Finding the pressure that gives Ni3Cu3Sn2 (Pm) a chosen lattice parameter a

The question for Ni3Cu3Sn2 (Pm) is at which pressure its lattice parameter a reaches 5.301 Å, within 0.005 Å. We answer it with revPBE calculations in SIESTA 5.4.2. We cannot choose the setting freely, because runs are possible only at 0, 3, 6 and 9 GPa.

Our first run is at 0 GPa. It gives 5.407 Å.

Our current result is too high. We know from physics that pressure usually shortens the lattice parameters. This points to 3 GPa as the next setting, and the calculation gives 5.369 Å.

Drawing a straight line through the last two results, we expect the target near 8.4 GPa. We run the closest available setting, 9 GPa, and obtain 5.303 Å.

This is within the tolerance of the target, so the search ends here.